## The biaxial strain in the (100) plane at which ZrHf3O8 (Pmm2) reaches a set in-plane stress

The target is an in-plane stress of -5.5 GPa for ZrHf3O8 (Pmm2), with a tolerance of 0.5 GPa. The setting varied is the biaxial strain in the (100) plane. Each run uses PBEsol in VASP 6.6.1. Calculations are available only at -1.6, -0.8, +0.8 and +1.6 %.

A first calculation at -0.8 % yields -2.6 GPa. A result that is too high calls for a change of setting. The change is chosen because more stretching needs more tensile stress. -1.6 % is taken next. It yields -5.5 GPa. The result matches the target of -5.5 GPa within the tolerance. No further run is needed.